The aim of this search is to find the biaxial strain in the (10-10) plane at which the mean nearest-neighbour distance of Ga3As2P (P6_3mc) reaches 2.422 Å, within 0.001 Å. Each setting is checked by a calculation with PET-MAD-S 1.6 in UPET. Runs are possible only at the following settings: -0.8, 0, +0.8 and +1.6 %.

A first calculation at 0 % yields 2.408 Å. The value obtained so far is too low. Because stretching a crystal usually moves its atoms apart, the search moves to +1.6 %, which gives 2.422 Å. The value is close enough to the target, and the workflow ends the search at this point.